This section searches 10 crystals of two elements for one with a longitudinal speed of sound of 2.9 km/s within 0.2 km/s. Each candidate's longitudinal speed of sound is calculated in turn with PBEsol, using VASP 6.6.1. Earlier calculations give the following values of volume per atom for the candidates.

```
candidate	volume per atom (Å³)
LaTl3 (Cu3Au type)	27.53
KI (CsCl type)	37.88
Co2Ir (CdI2 type)	11.93
WSi2 (I4/mmm)	13.38
MgPd3 (Cu3Au type)	14.89
PtS (P4_2/mmc)	18.31
Al3Ni5 (Cmmm)	11.31
Be2C (antifluorite)	6.70
CuIr (P4/mmm)	12.91
CoSe2 (Pa-3)	15.69
```

In earlier work on crystals of two elements, those with a larger volume per atom were mostly found to have a lower longitudinal speed of sound. Candidates are picked with this in mind.

A first calculation, for KI, returns 2.6 km/s. With the value below the target, a candidate with a smaller volume per atom is needed, and LaTl3 (27.53 Å³) gives 2.8 km/s. The result is within tolerance of the target, which identifies this as the crystal sought.